### Finding a crystal with a given density of states near the Fermi level among films with (0001) faces that contain titanium

The target is a density of states near the Fermi level of 1.00 states/eV per atom, within 0.05 states/eV per atom. The candidates are 13 films with (0001) faces that contain titanium. Each is calculated in turn with PBEsol in Quantum ESPRESSO 7.5.

The mean nearest-neighbour distances below are taken from earlier calculations, one per candidate.

| candidate | crystal structure | film | mean nearest-neighbour distance (Å) |
|---|---|---|---|
| Ti(0001) | P6/mmm | 14.9 Å | 2.64 |
| Ti3Pb(0001) | P6_3/mmc | 7.1 Å | 2.85 |
| Ti9InSn2(0001) | – | 7 Å, Sn at the surface | 2.84 |
| Ti3In(0001) | – | 7 Å, In at the surface | 2.85 |
| TiNb(0001) | – | 9 Å, Nb at the surface | 2.88 |
| Ti3Al2(0001) | – | 12 Å, Al at the surface | 2.82 |
| Ti3Sn(0001) | P6_3/mmc | 7.0 Å | 2.83 |
| TiCoO3(0001) | R-3 | 13.8 Å | 1.89 |
| TiNi3(0001) | P6_3/mmc | 10.3 Å | 2.45 |
| Ti2O3(0001) | R-3c | 6.9 Å | 1.91 |
| Ti9Ga2In(0001) | – | 7 Å, Ga at the surface | 2.83 |
| Ti3S4(0001) | P6_3/m | 5.0 Å | 2.34 |
| Ti3Ta2(0001) | – | 12 Å, Ta at the surface | 2.85 |

For films with (0001) faces that contain titanium, mean nearest-neighbour distances and densities of states near the Fermi level mostly rise together in earlier results. So a larger mean nearest-neighbour distance points to a higher density of states near the Fermi level. The choice follows this rule. We start with Ti3Pb(0001). The result is 2.00 states/eV per atom. The value is too high. We choose Ti3S4(0001), whose mean nearest-neighbour distance is smaller, at 2.34 Å. It returns 0.92 states/eV per atom. A linear estimate asks for a mean nearest-neighbour distance of about 2.38 Å. Of the remaining crystals, TiNi3(0001) is nearest, with 2.45 Å. This gives 0.93 states/eV per atom. The result lies below the target. So we move to a larger mean nearest-neighbour distance. Ti(0001), with 2.64 Å, gives 0.99 states/eV per atom. This matches the target of 1.00 states/eV per atom. The crystal sought is found after four runs.